Here I looked for the biaxial strain in the (010) plane that gives GaFe4Os2Sn (Amm2) a net spin moment per atom of 1.143 μB, allowing a deviation of 0.007 μB. All runs used LDA in GPAW. The structures were not relaxed with the same method. That step had been done with PBEsol beforehand. Keep in mind that we can only run the calculations at -2.4, -1.2, 0, +1.2 and +2.4 %, so the answer has to be one of those settings.

A first run at 0 % gives 1.111 μB. Too low so far. To see which way the value moves, a second run was made at +2.4 %, with the result 1.183 μB. The last two points, joined by a straight line, hit the target at about +1.1 %. The nearest setting to that is +1.2 %, which comes out at 1.147 μB. That is close enough: +1.2 % gives 1.147 μB, and the target of 1.143 μB is met after three runs.